Here the target is a minimum direct gap of 4.731 eV for Si3Ge3N8 (Pm), within 0.020 eV, and the quantity we vary is the biaxial strain in the (001) plane. Calculations are done with HSE06@PBE in GPAW. Keep in mind that the geometries come from a PBEsol relaxation carried out beforehand. Keep in mind that calculations are available only at 0, +0.75, +1.5 and +2.25 %, so the answer has to be one of these settings.

Starting at 0 %, we find 4.910 eV. Result of the first run, at an extreme setting: too high. Settings on one side are therefore excluded, and +1.5 % is run next. It gives 4.720 eV. The target is met within the tolerance, and the search is complete. The exact target of 4.731 eV would lie at about +1.413 %, according to an interpolation between the runs.